Among 13 crystals of three elements, we look for one whose mean nearest-neighbour distance is 2.0215 Å, give or take 0.0300 Å, using LDA in Quantum ESPRESSO to calculate one candidate after another. For each candidate, the table below gives its mean atomic mass, which is known beforehand.

| candidate | structure | mean atomic mass (u) |
|---|---|---|
| GaInP2 | P3m1 | 61.62 |
| ZnHgSe2 | R3m | 105.98 |
| MgSnO2 | P4mm | 43.75 |
| Fe3Ni3Pt2 | P4mm | 91.72 |
| GaAlN2 | Pmc2_1 | 31.18 |
| HfTiSi2 | Pmc2_1 | 70.63 |
| ReSeS | R3m | 99.08 |
| Ta3AlRu2 | P4/mmm | 128.66 |
| La4Sb3As | Pm-3m | 124.48 |
| MgSiO3 | R-3 | 20.08 |
| WClO2 | P4/mmm | 62.82 |
| TaAgO3 | cubic perovskite | 67.36 |
| WTeSe | P-6m2 | 130.14 |

Earlier results for crystals of three elements show that those with a higher mean atomic mass mostly have a larger mean nearest-neighbour distance. This guides the choice of the next candidate. The first candidate is ZnHgSe2, with a mean nearest-neighbour distance of 2.4674 Å. The result is too high. Aiming lower, we pick a candidate with a lower mean atomic mass, namely WClO2 with 62.82 u, and obtain 2.0100 Å. That matches the target of 2.0215 Å within the tolerance, so the search ends with this crystal.